Selection of a crystal by surface energy from films that contain lithium

This search looked for a crystal among 11 films that contain lithium whose surface energy came to 0.19 J/m² within 0.04 J/m², calculating each candidate in turn with SevenNet-l3i5 in SevenNet. Before the search, the mean nearest-neighbour distance of each candidate was known from earlier calculations. The values were these.

| candidate | crystal structure | film | mean nearest-neighbour distance (Å) |
|---|---|---|---|
| LiLa2TaO6(010) | P2_1/c | 5.8 Å | 2.02 |
| LiInSi2O6(001) | C2/c | 10.1 Å | 1.70 |
| Li2HfF6(11-20) | P-31m | 7.5 Å | 1.92 |
| Li2O(110) | antifluorite | 8.2 Å | 1.97 |
| Na2LiRh3O6(010) | C2/m | 4.7 Å | 2.10 |
| LiTiO2(001) | I4_1/amd | 6.3 Å | 2.01 |
| LiGaTe2(11-20) | R3m | 6.6 Å | 2.60 |
| LiMg2Ag(110) | Heusler | 11.8 Å | 2.85 |
| LiNbO3(11-20) | R3c | 5.2 Å | 1.88 |
| LiMg2Pt(110) | Heusler | 11.3 Å | 2.72 |
| Li3PSe2S2(100) | P-42_1m | 12.3 Å | 2.26 |

Earlier results for films that contain lithium had shown that those with a larger mean nearest-neighbour distance mostly had a lower surface energy. This guided the choice of candidates.

The first candidate was LiNbO3(11-20), with a surface energy of 0.75 J/m². Since the value was above the target, the search moved to a larger mean nearest-neighbour distance with LiGaTe2(11-20), at 2.60 Å, which gave 0.16 J/m². This crystal met the tolerance, and the search stopped after two runs.